At what share of As replaced by Sb does AlAs (zinc blende) reach a longitudinal speed of sound of 6.0 km/s, to within 0.1 km/s? Calculations with MACE-MPA-0 in MACE can settle this. The settings available are 0, 25, 50, 75 and 100 %. No other values can be run.

The run at 50 % is the starting point, and it yields 5.0 km/s. Too low, but a single run doesn't show the trend. A second run at 75 % gives 4.7 km/s.

Since the value got further from the target, the next run goes the opposite way, to 25 %. It gives 5.4 km/s. The direction was right, but the change was too small. Going further, to 0 %, gives 6.1 km/s. That is within the tolerance, so the search stops here.